Which of these 11 crystals that contain tellurium has a minimum direct gap of 0.989 eV, within 0.060 eV? We find out by running HSE06 in the unnamed plane-wave code on one candidate at a time. We take the crystal structures as relaxed beforehand with PBE, and compute everything here on top of them.

Here is the mean atomic mass for all the candidates, known before we begin:

\begin{tabular}{lr}
\hline
candidate & mean atomic mass (u) \\
\hline
ZnHg2Pb3Te6 (P3m1) & 154 \\
BaZrAg2Te4 (Cmm2) & 119 \\
Zn3Be2Te3Se2 (R3m) & 75 \\
AgInTe2 (I-42d) & 119 \\
ZnCd3Hg2Te6 (P3m1) & 131 \\
Sn4PbTe2S3 (R3m) & 103 \\
Cd6Te3SeS2 (P31m) & 100 \\
ZnSn2Te2Se (P3m1) & 106 \\
Pb6Te2SeS3 (C2/m) & 139 \\
Mg2Zn3Te3Se2 (R3m) & 79 \\
KSrLaTeO6 (F-43m) & 49 \\
\hline
\end{tabular}

For crystals that contain tellurium, earlier results tell us something useful: when the mean atomic mass is higher, the minimum direct gap is mostly smaller. So we let the mean atomic mass steer the search.

First up is Sn4PbTe2S3. It comes out at 0.349 eV.

Since we're below the target, we try Mg2Zn3Te3Se2, with its lower mean atomic mass of 79 u. It gives 1.583 eV.

If we draw a straight line through the last two points, the target sits near a mean atomic mass of 91 u. The closest remaining candidate is Cd6Te3SeS2, at 100 u, and it gives 0.945 eV.

This crystal fits 0.989 eV, and the search ends here after three runs.